### Finding the biaxial strain in the (001) plane at which Si2GeO6 (C2) has a desired minimum direct gap

This study addressed the biaxial strain in the (001) plane required for a minimum direct gap of 4.696 eV in Si2GeO6 (C2), within 0.004 eV. The minimum direct gap was calculated with PBE using VASP. Only the settings -2, -1, 0, +1 and +2 % were available for the calculations.

A first calculation was performed at 0 % and yielded 4.748 eV.

As the value lay above the target and its dependence on the setting was not yet known, a second point at -2 % was calculated. It gave 4.781 eV.

A straight line through the last two runs reached the target at about +3.2 %. The nearest available setting, +2 %, gave 4.695 eV.

The result was accordingly accepted as matching the target of 4.696 eV, and the search was stopped.